Stillinger-Weber calculations in LAMMPS are used to find the biaxial strain in its plane at which Mo3TeS5 (single layer) has a mean nearest-neighbour distance of 2.4343 Å, to within 0.0010 Å. Only the settings 0, +0.5, +1 and +2 % are open for runs.

Run 1 at 0 % yields 2.4224 Å.

So far the result is too low. Because stretching a crystal usually moves its atoms apart, the search moves to +0.5 %. The result there is 2.4284 Å.

On a straight line through the last two runs, the target falls at about +0.99 %. The run at +1 %, closest to that, gives 2.4342 Å.

That lies close enough to the target of 2.4343 Å, and the search stops here after three runs.